Which of 9 crystals that contain tantalum has a density of states near the Fermi level of 0.47 states/eV per atom, within 0.02 states/eV per atom? The density of states near the Fermi level is calculated with LDA in Quantum ESPRESSO 7.5, one candidate at a time. The geometries come from an earlier relaxation with r2SCAN.

The table below gives the known mean atomic mass of each candidate.

<table>
<tr><th>candidate</th><th>mean atomic mass (u)</th></tr>
<tr><td>TaNbN2 (Pmma)</td><td>75</td></tr>
<tr><td>TaAl2W3Mo2 (C2)</td><td>122</td></tr>
<tr><td>Ta3NbRu4 (I4/mmm)</td><td>130</td></tr>
<tr><td>TaN (NiAs type)</td><td>97</td></tr>
<tr><td>Ta2WN3 (P-6)</td><td>98</td></tr>
<tr><td>Ta2NbMoP4 (Pmm2)</td><td>84</td></tr>
<tr><td>TaMoN (P4/nmm)</td><td>97</td></tr>
<tr><td>BaTaPO2 (P4/mmm)</td><td>76</td></tr>
<tr><td>TaNb4Ru5 (P2/m)</td><td>106</td></tr>
</table>

Earlier results for crystals that contain tantalum show that those with a higher mean atomic mass mostly have a higher density of states near the Fermi level, which helps guide the choice.

Candidate one is BaTaPO2, and it gives 0.21 states/eV per atom.

Since the value falls short, we turn to TaN, with a higher mean atomic mass of 97 u. The result is 0.26 states/eV per atom.

Too low, so the next pick has a higher mean atomic mass. That is TaAl2W3Mo2, at 122 u, and it comes out at 0.31 states/eV per atom.

The result is below the target. Moving to a higher mean atomic mass, we try Ta3NbRu4 (130 u), which gives 0.83 states/eV per atom.

Result: no crystal found. The expected mean atomic mass is somewhere between 122 u and 130 u, going by the data so far and the rule used to pick candidates. No untried candidate lies in that interval. For reference, the closest value came from TaAl2W3Mo2: 0.31 states/eV per atom.